Target: a band gap of 2.16 eV ± 0.01 eV for BaS (rock salt). Setting varied: biaxial strain in the (110) plane. Method: revTPSS in VASP. Runs are available only at -2.4, -1.6, -0.8 and 0 %.

A first calculation at 0 % yields 2.25 eV. The first result, obtained at the outermost setting, exceeds the target. All remaining settings therefore lie in one direction, and the next run, with -0.8 %, gives 2.21 eV. The last two results, joined by a straight line, point to about -1.80 %. We run the nearest available setting, -1.6 %, and obtain 2.17 eV. This meets the target of 2.16 eV within the allowed deviation. No further runs are needed.